Among 11 crystals of space group Pmn2_1, the target is a shear modulus of 19 GPa to within 4 GPa. Calculations use PET-OMat-S in UPET 0.3.1 and treat one candidate at a time. The candidates and their mean nearest-neighbour distances, as obtained in earlier calculations, are as follows.

\begin{tabular}{lr}
\hline
candidate & mean nearest-neighbour distance (Å) \\
\hline
Al2SbAs & 2.532 \\
PdPtSi2 & 2.440 \\
K2Na2PCl & 3.006 \\
CaMgB8 & 1.870 \\
Ga2SbAs & 2.537 \\
MgAg2SiS4 & 2.282 \\
Co2ReMoP2 & 2.239 \\
In2SbAs & 2.726 \\
CoCuGe2 & 2.380 \\
RuSbAs & 2.540 \\
AlNi2As & 2.366 \\
\hline
\end{tabular}

Within crystals of space group Pmn2_1, earlier results link a larger mean nearest-neighbour distance to a lower shear modulus in most cases. Candidates are chosen with this in mind.

The search begins with PdPtSi2, which gives 65 GPa. That is too high, so a crystal with a larger mean nearest-neighbour distance comes next: In2SbAs, with a mean nearest-neighbour distance of 2.726 Å. It gives 22 GPa. This crystal fits the requirement within the tolerance, which completes the search after two runs.